We want to find the biaxial strain in the (110) plane that brings the volume per atom of ZnGeP2 (I-42d) to 20.04 Å³, give or take 0.02 Å³, using GAM in VASP. Runs can be done at -1.5, -1, -0.5 and 0 %, but not at any setting in between or beyond.

The first run, at 0 %, gives 20.50 Å³. So far the value is too high. Since stretching a crystal usually gives it more volume, the next setting to try is -1 %, which gives 20.19 Å³.

A straight line through the last two runs reaches the target at about -1.48 %. The nearest available setting is -1.5 %, which gives 20.04 Å³. With 20.04 Å³ at -1.5 %, the target of 20.04 Å³ is met after three runs.